Finding the biaxial strain in the (001) plane that gives SnTe (rock salt) a chosen maximum zone-centre phonon frequency without LO shift

At which biaxial strain in the (001) plane does the maximum zone-centre phonon frequency without LO shift of SnTe (rock salt) come to 49.69 cm⁻¹? The tolerance is 2.00 cm⁻¹. To answer this, I ran PBEsol calculations in VASP 6.6.1. We were limited to runs at -2, -1, 0, +1 and +2 %.

The first run, at 0 %, gives 34.90 cm⁻¹. So far the value is too low. A single run cannot show the direction. The next run is at +2 %. It gives 26.56 cm⁻¹.

The last change took the value further from the target. The next setting, -1 %, lies in the opposite direction. It gives 49.00 cm⁻¹. The result matches 49.69 cm⁻¹ within the tolerance. So the search stops after three runs.